The thickness of a film with (10-10) faces needed for a given ionisation energy of ZnSe (wurtzite)

Here I looked for the thickness of a film with (10-10) faces that gives ZnSe (wurtzite) an ionisation energy of 6.44 eV, allowing a deviation of 0.01 eV. All runs used HSE06@PBE in GPAW 26.7.0. For the crystal structures, a relaxation with another method, r2SCAN, was done first. Since the calculations can only be done at 3.5, 7, 10.5 and 14 Å, the question really comes down to which of these settings gets closest.

At 7 Å, the starting point, the result is 6.37 eV. That is too low, and one run alone does not tell which way to go, so the second run is at 10.5 Å. It gives 6.34 eV. That step went the wrong way, so the next run is at 3.5 Å, on the other side. It gives 6.44 eV. This result is within the tolerance, which ends the search.